# ZrSi2GeO8 (C2/m): choosing the biaxial strain in the (001) plane to reach a given density

I searched for the biaxial strain in the (001) plane at which the calculated density of ZrSi2GeO8 (C2/m) equals 5.088 g/cm³ within 0.006 g/cm³. All runs used r2SCAN in VASP 6.6.1. I could run the calculations only at the following settings: 0, +0.8, +1.6 and +2.4 %.

The starting point was +2.4 %, where the value came out as 5.010 g/cm³. The last result was too low, and because stretching a crystal usually lowers its density, the following run used +0.8 %. It returned 5.090 g/cm³. The result meets the target of 5.088 g/cm³ within the tolerance, which ended the search after two runs. Between the runs, the value of 5.088 g/cm³ would be met exactly at roughly +0.840 %.